The biaxial strain in the (0001) plane at which ZrHfTiN3 (P3m1) has the wanted strain normal to the plane

Goal: find the biaxial strain in the (0001) plane at which ZrHfTiN3 (P3m1) has a strain normal to the plane of -1.27 % (±0.20 %). All runs used PBEsol in VASP. Runs are only available at -3, -1.5, +1.5 and +3 %.

At -3 % the result is 2.58 %.
A crystal that is stretched in a plane usually gets thinner across it. With the current value too high, that points to +1.5 %, and the run there gives -1.23 %.
That meets the target of -1.27 % within the tolerance, so no further runs are needed.